### Target strain normal to the plane for Ti4CN3 (Cmmm): search over the biaxial strain in the (100) plane

Sought is the biaxial strain in the (100) plane at which Ti4CN3 (Cmmm) has a strain normal to the plane of 0.448 % (within 0.060 %). Calculations with PBE in VASP 6.6.1 are used for this. No settings other than -1, -0.5, +0.5 and +1 % are accessible for the runs.

The search is started at +1 %, where -0.528 % results. Because a crystal that is stretched in a plane usually gets thinner across it, a value that is too low indicates on which side the next setting should lie. The setting -0.5 % was taken and yielded 0.279 %. The linear estimate from the last two runs is about -0.81 %. At -1 %, the closest setting available, 0.566 % is obtained. The search ends without a setting inside the tolerance. Of the two neighbouring settings -1 % and -0.5 %, whose results enclose the target of 0.448 %, the closer one is -1 %, at 0.566 %. Linear interpolation between them places 0.448 % at about -0.79 %.